**Computational screening of crystals of four elements by minimum direct gap**

We seek, among 11 crystals of four elements, a crystal whose minimum direct gap equals 2.921 eV to within 0.100 eV. Each candidate is computed in turn with HSE06@PBE in GPAW. Crystal structures were relaxed beforehand with PBEsol. Below, the candidates are listed with their known mean atomic mass.

```
candidate	structure	mean atomic mass (u)
Ga4TeSeS2	Pm	68.70
NaLiTa2O6	Pmm2	48.78
Li2HfMoO6	R3	38.43
Ga3SbAsP	Cm	72.80
Sr2ZrSnO6	P4mm	48.12
KTlPb2I6	P4/mmm	141.93
Li2ZnGeO4	C2/m	26.99
Zn2BeHgTe4	C2	106.35
ZrHfPb2O6	I4/m	78.01
Cd5HgTeSe5	Cm	107.09
Al2GaIn2P5	Cm	50.82
```

Guided by earlier results for crystals of four elements, in which a higher mean atomic mass mostly accompanies a smaller minimum direct gap, the search picks candidates accordingly. First in line is NaLiTa2O6, with a minimum direct gap of 4.196 eV. A higher mean atomic mass is needed, and ZrHfPb2O6 (78.01 u) is calculated next, returning 3.316 eV. Since the value is too high, Zn2BeHgTe4 is tried next, having a higher mean atomic mass of 106.35 u. It yields 1.816 eV. Combining the completed calculations with the search criterion places the mean atomic mass of the sought crystal between 78.01 u and 106.35 u. None of the untested candidates lies within this window. Among the crystals computed so far, ZrHfPb2O6 came closest, with 3.316 eV.